The question here is which of 11 crystals of space group R-3m has a density of 3.5 g/cm³, within 0.4 g/cm³. I calculated the density for one candidate at a time with PBEsol+D3(BJ) in VASP 6.6.1. The mean atomic mass of each candidate is already known and is listed below.

| candidate | mean atomic mass (u) |
|---|---|
| VWC2 | 65 |
| Bi2Te3 | 160 |
| C | 12 |
| CdSnTe2 | 122 |
| MoS2 | 53 |
| PtTe | 161 |
| Te | 128 |
| GeCN2 | 28 |
| As | 75 |
| BiTe | 168 |
| PdPt | 151 |

Earlier results for crystals of space group R-3m show that those with a higher mean atomic mass mostly have a higher density, and I used this to guide the choice.

I began with MoS2, which gave 5.6 g/cm³. The value was too high. GeCN2 has a lower mean atomic mass (28 u) and gave 3.4 g/cm³. Its value matches the target of 3.5 g/cm³ within the tolerance, so this is the crystal I was looking for.